Searching crystals that contain gold for a given net spin moment per atom

Problem: which of the 8 crystals that contain gold has a net spin moment per atom of 0.41 μB, to within 0.07 μB? The net spin moment per atom is calculated with WC in SIESTA 5.4.2, one candidate at a time. We begin with the mean nearest-neighbour distance of each candidate, known from earlier calculations.

| candidate | structure | mean nearest-neighbour distance (Å) |
|---|---|---|
| FeAu3 | Cu3Au type | 2.840 |
| TiAu | CsCl type | 2.793 |
| Mn3Zn4Au | Cmmm | 2.621 |
| MnAu | CsCl type | 2.751 |
| Fe3Au | Cu3Au type | 2.638 |
| In2Co2NiAu | P3m1 | 2.635 |
| NiAuO2 | R-3m | 1.977 |
| Ni3Au | Cu3Au type | 2.578 |

Earlier results suggest that, for crystals that contain gold, a larger mean nearest-neighbour distance usually comes with a larger net spin moment per atom, so we choose accordingly. Starting with Mn3Zn4Au, the calculated net spin moment per atom is 1.11 μB. Since the value exceeds the target, we choose a smaller mean nearest-neighbour distance: Ni3Au (2.578 Å), which gives 0.41 μB. This is the crystal we were looking for, so the search ends here.